PBE0@PBE calculations in GPAW 26.7.0 are used to find the strain along [010] under uniaxial stress that gives Al3Ga3P5N (Cm) a band gap of 1.36 eV. A result within 0.01 eV counts as a match. All calculations start from structures that had been relaxed with PBE. Only 0, +1, +2 and +3 % can be used as settings.

The first run, at 0 %, gives 1.41 eV. The search began at the end of the range. That first value was too high. So the remaining settings all lie on one side. Next comes +2 %, which gives 1.32 eV. By a straight line through the last two results, the target lies at about +1.1 %. +1 % is the nearest setting that can be used. It gives 1.38 eV. The target of 1.36 eV is bracketed by +1 % and +2 %. These are adjacent settings. Neither result lies within the tolerance. +1 % gives the closest value, 1.38 eV. On a straight line between the two, the target is reached at about +1.3 %.